Question: which of the 9 films that contain gadolinium reaches an electron affinity of 2.26 eV, within 0.20 eV? It is answered by calculating one candidate at a time with PBEsol in the unnamed code.

For each candidate, earlier calculations provide the band gap:

```
candidate,crystal structure,film,band gap (eV)
GdGaO3(001),C2/m,17.3 Å,1.71
Gd2SeO2(0001),–,"12 Å, Se at the surface",0.73
GdScO3(001),Pnma,5.4 Å,2.83
Gd2O3(11-20),P-3m1,7.4 Å,2.32
GdGa2InO6(100),–,"13 Å, Gd at the surface",1.65
LiGdSe2(11-20),R-3m,8.1 Å,0.95
LaGdO3(11-20),–,"7 Å, La at the surface",2.52
Gd2SO2(0001),–,"12 Å, S at the surface",1.66
GdNbO4(101),I4_1/a,4.7 Å,2.86
```

For films that contain gadolinium, earlier results suggest that a larger band gap mostly comes with a smaller electron affinity. The candidates are picked with this in mind.

1. The first candidate is Gd2SO2(0001), with an electron affinity of 5.60 eV.
2. That is too high, so a crystal with a larger band gap comes next: GdNbO4(101), with a band gap of 2.86 eV. It gives 2.35 eV.

Here the crystal meets the target of 2.26 eV, and no further candidates need checking.